## Finding the biaxial strain in the (110) plane that gives ZnAg2SnS4 (I-42m) a chosen in-plane stress

The in-plane stress of ZnAg2SnS4 (I-42m) is to be brought to 1.5 GPa, within 0.2 GPa, by a suitable choice of biaxial strain in the (110) plane. The calculations use PBEsol in VASP. Calculations can be run only at the settings -1.5, -0.75, +0.75 and +1.5 %, so the answer has to be taken from among these values.

The result of the first run, at -1.5 %, is -1.5 GPa.

It is known that more stretching needs more tensile stress. As the value obtained so far is too low, the search moves to -0.75 %, and the result there is -0.8 GPa.

A linear estimate from the last two results places the target near +1.71 %, so the next run is at +1.5 %, the closest setting. It gives 1.5 GPa.

This meets the target of 1.5 GPa within the tolerance, and no further runs are needed.